Finding the pressure at which the lattice parameter a of HfSi3C4 (P3m1) is 3.128 Å, within 0.005 Å, took several r2SCAN calculations in VASP, which I describe below. Bear in mind that the calculations can be set up at 0, 5, 10, 15 and 20 GPa and at no other settings.

The first setting was 0 GPa, with a result of 3.179 Å. The value so far was too high, and since pressure usually shortens the lattice parameters, the next setting had to lie on the side that corrects this. I chose 5 GPa, which gave 3.152 Å. Drawing a straight line through the last two results puts the target at roughly 9.4 GPa. The closest setting I could use was 10 GPa, and there the result was 3.128 Å. Since this lies within the tolerance, the search was complete after three runs.

Below is the full list of those runs, kept in the order in which they were made.

```
pressure (GPa)  a (Å)
0               3.179
5               3.152
10              3.128
```